The question here is which biaxial strain in the (100) plane gives TaNbN2 (Imm2) a density of 11.709 g/cm³, within 0.020 g/cm³. We calculate the density with PW91, using SIESTA 5.4.2. For this question, the available settings are -3, -2, -1 and 0 %, and we cannot compute any values in between.

At -3 %, our first run yields 11.883 g/cm³. So far the result is too high. We know that stretching a crystal usually lowers its density. This points to -2 %, which yields 11.722 g/cm³. This lies within the tolerance of the target, so the search ends after two runs.